Which crystal has a band gap of 1.793 eV, within 0.100 eV? There are 13 crystals that contain gallium to choose from. We calculate the band gap for one at a time, with mBJ in VASP. Structure relaxation was done earlier, with PBE. For every candidate we already know the mean atomic mass. The table gives it.

<table>
<tr><th>candidate</th><th>mean atomic mass (u)</th></tr>
<tr><td>GaIn3O6 (R3)</td><td>51.02</td></tr>
<tr><td>Y2Sc3Ga2N7 (Imm2)</td><td>39.30</td></tr>
<tr><td>GaInP2 (R3m)</td><td>61.62</td></tr>
<tr><td>ScGa2BN4 (Pm)</td><td>31.41</td></tr>
<tr><td>Sc4GaInN6 (Pmmm)</td><td>37.37</td></tr>
<tr><td>GaIn5As5P (Cm)</td><td>87.45</td></tr>
<tr><td>GaInO3 (Cm)</td><td>46.51</td></tr>
<tr><td>AlGaBN3 (P3m1)</td><td>24.92</td></tr>
<tr><td>AlGaIn6N8 (Cm)</td><td>56.11</td></tr>
<tr><td>Al3GaO6 (R3)</td><td>24.67</td></tr>
<tr><td>AlGa2P3 (P3m1)</td><td>43.23</td></tr>
<tr><td>AlGa3In2N6 (Pm)</td><td>45.82</td></tr>
<tr><td>Ga3In2N5 (R3m)</td><td>50.88</td></tr>
</table>

Among crystals that contain gallium, a higher mean atomic mass mostly goes with a smaller band gap. This is known from earlier results, and it guides our choice. Start with Ga3In2N5. Its band gap is 1.257 eV. The result lies below the target. So we turn to AlGa3In2N6, which has a lower mean atomic mass of 45.82 u. Its value is 1.524 eV. Fit a straight line to the last two results. The target then lies at a mean atomic mass of roughly 40.72 u. So we take Y2Sc3Ga2N7, whose mean atomic mass is 39.30 u. It gives 1.732 eV. This matches the target of 1.793 eV, so this crystal is the answer.